The task is to find a crystal with a band gap of 0.660 eV, within 0.060 eV, among 13 crystals that contain indium. Each candidate is calculated separately with r2SCAN+D3(BJ) in GPAW. For each candidate, the formation energy is already known from previous calculations. The table below shows these values.

| candidate | formation energy (eV/atom) |
|---|---|
| Ga5InSe9 (P31m) | -0.56 |
| GaIn5Te3Se3 (Cm) | -0.54 |
| In4Se3S (C2/m) | -0.69 |
| CsRbLiInCl6 (F-43m) | -2.01 |
| InS (C2/m) | -0.76 |
| GaIn2SeS3 (P3m1) | -0.67 |
| Ga3InSe4 (Cm) | -0.67 |
| In2TeSe (Pmn2_1) | -0.55 |
| Ga7InSe7S (P3m1) | -0.69 |
| InCuI4 (C2/m) | -0.66 |
| In6Te2Se3S (Cm) | -0.60 |
| In2BiSbTe6 (Pm) | -0.29 |
| In8Te2Se3S3 (Cm) | -0.63 |

Among crystals that contain indium, a higher formation energy has in earlier results mostly gone together with a smaller band gap. The search draws on this tendency. The first candidate is Ga3InSe4. Its band gap comes out as 1.175 eV. Since the value is too high, the next candidate should have a higher formation energy. For In2BiSbTe6 (-0.29 eV/atom), the result is 0.208 eV. Through the two latest results we draw a straight line, which meets the target near a formation energy of -0.47 eV/atom. We take GaIn5Te3Se3, with -0.54 eV/atom, and obtain 0.765 eV. The search ends without a match. On the results so far and the rule that guided the search, the wanted crystal should have a formation energy between -0.54 eV/atom and -0.29 eV/atom. None of the untried candidates lies in that range. The closest result was that of GaIn5Te3Se3, at 0.765 eV.